We look for the strain along [110] under uniaxial stress at which the volume per atom of AlP (zinc blende) equals 19.52 Å³, allowing a tolerance of 0.02 Å³. The answer comes from calculations with LDA in CP2K. For this question, results exist at -4.5, -3, -1.5 and 0 % only.

At 0 %, the starting point, the result is 20.00 Å³. The value so far is too high. Since stretching a crystal usually gives it more volume, the next setting to try is −1.5 %, which gives 19.85 Å³. Drawing a straight line through the last two points gives about −4.8 % for the target. The nearest setting we can use is −4.5 %. It gives 19.52 Å³. That result is close enough to the target of 19.52 Å³, and no further runs are needed.